I need the strain along [001] under uniaxial stress at which YGaIn2N4 (Pm) has an effective hole mass of 1.93 mₑ, with a tolerance of 0.02 mₑ. To find it I ran PBEsol calculations in SIESTA at several settings. I can run the calculation at -2, -1, 0, +1 and +2 % and at no other setting.

At +1 % the result is 1.86 mₑ. This is below the target, but one run alone does not show the trend. The second run, at +2 %, gives 1.81 mₑ.

A linear estimate from the last two points puts the target near -0.4 %. I ran the closest setting, 0 %, and got 1.94 mₑ. That is within tolerance, so I stopped there.